Selecting crystals that contain selenium by band gap

This entry searches 11 crystals that contain selenium for a band gap of 1.827 eV within 0.030 eV. Each candidate is calculated in turn with WC in ABINIT. The crystal structures were relaxed beforehand with PBE.

The candidates and their mean atomic masses, known in advance:

| candidate | mean atomic mass (u) |
|---|---|
| GeSn2Te2Se (P3m1) | 107.4 |
| CdHgTeSe (R3m) | 129.9 |
| ZnPbSeS (Pmm2) | 95.9 |
| Cd4Te2SeS (R3m) | 102.0 |
| GeSnSe2 (Pm) | 87.3 |
| In2CuAgSe4 (I-4) | 89.6 |
| Li4PbSe2I2 (P4/mmm) | 71.9 |
| LiNbSe3 (R3c) | 67.4 |
| Li3PSe2S2 (P-42m) | 34.2 |
| WSe3 (P6/mmm) | 105.2 |
| NaNbSe2 (P6_3/mmc) | 68.5 |

In earlier results for crystals that contain selenium, those whose mean atomic mass is higher mostly have a smaller band gap. The selection follows this rule, restricted to crystals that contain selenium.

The search begins with Li4PbSe2I2, whose band gap comes out at 0.775 eV.

The next candidate, Li3PSe2S2, has a lower mean atomic mass of 34.2 u and gives 1.817 eV.

With this result the crystal meets the target of 1.827 eV, after two runs in all.